## Screening crystals that contain tin by volume per atom

Goal: a volume per atom of 17.08 Å³, to within 0.40 Å³. The candidates are 11 crystals that contain tin. rev-vdW-DF2 calculations in VASP are run for one at a time.

We already have the mean atomic mass for all candidates:

\begin{tabular}{lrr}
\hline
candidate & structure & mean atomic mass (u) \\
\hline
SnPb3O4 & Pm & 100.54 \\
Zn2GeSn3O6 & P4mm & 54.63 \\
SnSe & I4/mmm & 98.84 \\
MnSn & P2\_13 & 86.82 \\
Nb2PtSnSe8 & P3m1 & 94.28 \\
Sn8Te3Se4S & Pm & 105.03 \\
ReMoSn2S8 & P3m1 & 64.67 \\
Mg2CdSnSe4 & Pmm2 & 74.45 \\
GeSnSb2S5 & R3m & 66.13 \\
NbSnS4 & P-3m1 & 56.64 \\
ZnSnO2 & Aem2 & 54.02 \\
\hline
\end{tabular}

Among crystals that contain tin, a higher mean atomic mass mostly goes with a larger volume per atom. Earlier results show this. We use it to pick the next candidate.

We start with NbSnS4. The result is 20.99 Å³. That is too high. So a crystal with a lower mean atomic mass comes next: ZnSnO2, whose mean atomic mass is 54.02 u. It gives 14.65 Å³. That is too low. So a crystal with a higher mean atomic mass comes next: Zn2GeSn3O6, whose mean atomic mass is 54.63 u. It gives 16.99 Å³. Close enough. This is the crystal with a result near 17.08 Å³, and no more candidates are needed.